Using PBE in Quantum ESPRESSO 7.5, we calculate the band gap of 15 crystals of four elements one after the other until one of them comes within 0.10 eV of 0.66 eV.

From earlier calculations, the formation energy of each candidate is already known. The values are listed below.

```
candidate    structure  formation energy (eV/atom)
Sr2ZrSnO6         C2/m                       -2.76
TiTa2NbO8         Imm2                       -2.70
K3LiCr2O8        P-3m1                       -2.04
Ba3CdP2O        P4/mmm                       -1.23
BeGeAsP            R3m                       -0.15
Ba3SrI4O2           Cm                       -2.27
Ni3IrSi3Ge          Pm                       -0.48
SnPbSeS            R3m                       -0.49
Zr3HfTi4Si8       Pmm2                       -0.51
LaYSc2O6        P4/mmm                       -3.20
GeSn2C3N8           Pm                        0.77
Cs2InAuI6       P4/mmm                       -0.93
TiRu3CN3          P3m1                        0.19
Al5Ga3SbP7          Cm                       -0.46
In4Si3GeO14       R-3m                       -1.98
```

In crystals of four elements, as earlier results show, the band gap mostly decreases as the formation energy becomes higher. This served as our guide in the search.

For LaYSc2O6, the first candidate, the calculated band gap is 2.59 eV. To bring the value down, we take In4Si3GeO14, which has a higher formation energy (-1.98 eV/atom). This gives 1.65 eV. A straight-line estimate through the latest two results gives a formation energy of about -0.70 eV/atom. Of the candidates not yet calculated, Zr3HfTi4Si8 lies nearest, at -0.51 eV/atom, and yields 0.00 eV. A linear estimate from the last two results gives a formation energy of about -1.10 eV/atom. The closest remaining candidate is Ba3CdP2O, at -1.23 eV/atom. It gives 0.61 eV. This is within the tolerance of the target value, so this crystal is the one we wanted and no further candidates need to be checked.